### Looking through crystals that contain tin for the required band gap

The question is which of 9 crystals that contain tin has a band gap of 2.10 eV, within 0.06 eV. I answer it by calculating the candidates one after another with G0W0@PBE in VASP. I did not relax the structures in this step. They come from an earlier relaxation with r2SCAN+rVV10.

Here is the mean atomic mass of every candidate, known in advance.

| candidate | structure | mean atomic mass (u) |
|---|---|---|
| Sn2SeS | Pmc2_1 | 87.11 |
| SnO | Pmn2_1 | 67.35 |
| MgSnTeS | R3m | 75.67 |
| Sn4Te2SeS | Pm | 105.13 |
| GeSnO2 | P4mm | 55.83 |
| Ge2Sn2Te3Se | Pm | 105.56 |
| Ge3SnTeSe3 | Pm | 87.64 |
| Sn2OF2 | C2/m | 58.28 |
| SiSnC2 | P-6m2 | 42.70 |

I used a trend from earlier results for crystals that contain tin. Those with a higher mean atomic mass mostly have a smaller band gap.

First I calculated Sn2SeS, and the band gap is 0.78 eV. The value is below the target. I therefore chose Sn2OF2, with its lower mean atomic mass of 58.28 u, and got 3.44 eV. Drawing a straight line through the two latest results suggests a mean atomic mass of roughly 72.80 u. The closest remaining crystal is MgSnTeS, at 75.67 u, which yields 0.46 eV. A straight line through the last two results puts the target at a mean atomic mass of about 66.10 u. Of the remaining candidates, SnO comes nearest (67.35 u), and it gives 2.13 eV. This is the crystal I was looking for, so the search ends after four runs.